Which of the crystals of space group R32 meets a set formation energy

Using CP2K with PBE, we calculate the formation energy of 11 crystals of space group R32 one at a time, until one reaches -0.54 eV/atom within 0.10 eV/atom.

Known values of mean atomic mass for all candidates:

| candidate | mean atomic mass (u) |
|---|---|
| Ta3Nb3Sb2 | 133.1 |
| MgGeO3 | 29.0 |
| Lu2Mg | 124.7 |
| LaLuSc2O6 | 50.0 |
| Au3Pb2Sb3O8 | 93.7 |
| Mg2SiCO6 | 18.5 |
| YSc2TiO6 | 32.3 |
| LiMgOs2O6 | 50.8 |
| ZrAl2PbO6 | 44.8 |
| BaZrAl2O6 | 37.9 |
| GaInSe3 | 84.3 |

Among crystals of space group R32, a higher mean atomic mass has mostly gone with a higher formation energy in earlier results, and the search uses this as a guide.

A first run on BaZrAl2O6 yields -2.85 eV/atom. Since the result falls short, the next pick has a higher mean atomic mass: Au3Pb2Sb3O8 at 93.7 u, yielding -0.49 eV/atom. This crystal is the one sought, so the search ends after two runs.